The aim is to find, among 12 films with (11-20) faces, a crystal whose electron affinity is within 0.060 eV of 4.252 eV. Each candidate is calculated in turn with HSE06 in VASP. The structures had been relaxed with PBE before these calculations. From earlier calculations, the candidates have the following band gaps.

```
candidate          crystal structure                    film  band gap (eV)
SiGe(11-20)                     R-3m         9.9 Å, H-capped           1.62
GaInSb2(11-20)                   R3m                   6.8 Å           0.69
GaIn2SbAs2(11-20)               P3m1                   6.6 Å           0.94
SnPbTeS(11-20)                   R3m                   8.8 Å           1.45
CdHgSeS(11-20)                   R3m                   4.3 Å           2.42
In2CS(11-20)                     R3m                   7.7 Å           1.17
AlInSbAs(11-20)                  R3m                   6.6 Å           0.90
MgZnO2(11-20)                   R-3m                   4.6 Å           1.62
Al4TeSeC2(11-20)                   –  7 Å, Se at the surface           1.65
GaAlSb2(11-20)                   R3m                   6.6 Å           0.60
SrCaTeS(11-20)                   R3m                  11.0 Å           2.44
ZnBeO2(11-20)                   P3m1                   4.5 Å           4.27
```

Previous results for films with (11-20) faces link a larger band gap mostly to a smaller electron affinity, and the choice is based on this. For the first candidate, SiGe(11-20), the electron affinity is 3.342 eV. The value falls short of the target, so GaAlSb2(11-20), with a smaller band gap of 0.60 eV, comes next and gives 4.550 eV. From the last two results, a straight line suggests a band gap of about 0.85 eV. AlInSbAs(11-20), with 0.90 eV, is nearest among the rest and gives 4.447 eV. Linearly, the last two results point to a band gap of about 1.47 eV. Among the remaining candidates, SnPbTeS(11-20) (1.45 eV) is closest. It gives 3.443 eV. The straight line through the last two results reaches the target near a band gap of 1.01 eV. The nearest candidate left is GaIn2SbAs2(11-20) (0.94 eV), with 4.270 eV. The search therefore ends here, with this crystal as the one sought.